Which of the crystals of three elements has the maximum atomic spin moment we are after

Which of the 15 crystals of three elements has a maximum atomic spin moment of 0.907 μB, give or take 0.100 μB? I checked one candidate at a time with PW91 calculations in SIESTA.

Earlier calculations already give the density of states near the Fermi level of every candidate, listed below.

```
candidate     structure  DOS within 0.2 eV of the Fermi level (states/eV per atom)
MnNiSb     half-Heusler                                                       0.27
NbRuO4             Cmmm                                                       0.61
Co2SiGe          Pmn2_1                                                       0.49
Al5CoW2          P4/mmm                                                       0.42
Ba2CuS3             P-6                                                       0.73
Ba2CuSe3            P-6                                                       0.91
Co3Cu3Sn2          R-3m                                                       0.68
InCoO3         P6_3/mmc                                                       0.62
Co2NiPt            P3m1                                                       0.90
CrTlS2              R3m                                                       0.34
CoMoSi     half-Heusler                                                       1.24
TaVO4              Cmmm                                                       0.52
MgCuO2             R-3m                                                       0.78
Nb2AlCo           F-43m                                                       1.20
VPF                Cmmm                                                       0.67
```

Among crystals of three elements, a higher density of states near the Fermi level has mostly gone with a smaller maximum atomic spin moment in earlier results. That steered which candidate I picked next. I started with CrTlS2, which gave 2.872 μB. That is too high, so the next candidate needed a higher density of states near the Fermi level: Co2NiPt, with 0.90 states/eV per atom. It gave 1.797 μB. The value was above the target. Going to a higher density of states near the Fermi level meant CoMoSi, at 1.24 states/eV per atom, which gave 0.451 μB. Drawing a straight line through the last two points suggests a density of states near the Fermi level of roughly 1.12 states/eV per atom. The closest remaining candidate is Nb2AlCo, at 1.20 states/eV per atom, which gave 0.857 μB. This one fits, and the search ended after four runs.